We screen 10 crystals that contain copper for an elastic constant C11 of 330 GPa, allowing 3 GPa, with sequential PET-OMat-S calculations in UPET. We list the volume per atom of all candidates, taken from earlier calculations, in the table below.

```
candidate       structure  volume per atom (Å³)
Al3Cu2Rh           P4/mmm                 13.38
CaCdCu4Sn2S8        P-42m                 22.19
CuPdP               P-62m                 13.72
Al2GaCu2             P3m1                 15.04
Cu2Ag         cubic Laves                 13.96
In2Cu2Au             P3m1                 18.55
InCu2Sb             P-6m2                 19.12
Co2NiCu              R-3m                 11.06
Zr2FeCu3             R-3m                 14.79
Sm2CuS4            I4/mmm                 20.90
```

The choice of candidates follows a trend seen in earlier results for crystals that contain copper. In these, a larger volume per atom usually comes with a lower elastic constant C11. The first candidate is Al2GaCu2, whose elastic constant C11 comes out at 142 GPa. The result lies below the target, which points to Co2NiCu with its smaller volume per atom of 11.06 Å³. It yields 332 GPa. With this result inside the tolerance, the search identifies this crystal and concludes after two runs.